A density of 5.97 g/cm³, within 0.07 g/cm³, is the target for a search among 14 crystals that contain gallium. Each candidate is calculated in turn with PET-MAD-S 1.6 in UPET. The mean atomic mass is already known for each candidate and is listed below.

| candidate | structure | mean atomic mass (u) |
|---|---|---|
| Nb3Ga | Cu3Au type | 87.1 |
| Sc2AlGaSiO8 | Cm | 26.4 |
| LiGaPdF6 | P-31c | 33.0 |
| Ga3InSb2P2 | Fmm2 | 78.7 |
| Ga4Au4TeSe6S | Amm2 | 106.3 |
| AlGaBAs3 | P3m1 | 55.4 |
| ZnGa2Se4 | Ama2 | 74.4 |
| Sc3GaN4 | Pm | 32.6 |
| Ga4AsP3 | Amm2 | 55.8 |
| AlGaAg2S4 | Aem2 | 55.1 |
| GaInSe3 | R32 | 84.3 |
| Ga3As2N | Imm2 | 62.2 |
| ScGaN2 | P4/mmm | 35.7 |
| AlGaAsN | Pmm2 | 46.4 |

Among crystals that contain gallium, a higher mean atomic mass has mostly gone with a higher density in earlier results. The choice of candidate is guided by this. The first candidate is Ga3InSb2P2, with a calculated density of 5.09 g/cm³. With the result too low, Nb3Ga is calculated next, as its mean atomic mass of 87.1 u is higher. The value obtained is 8.47 g/cm³. From a straight line through the two most recent points, a mean atomic mass of about 80.9 u is expected to meet the target. Among those left, GaInSe3 (84.3 u) is nearest, and its result is 5.93 g/cm³. The target of 5.97 g/cm³ is met, so this is the crystal that was looked for.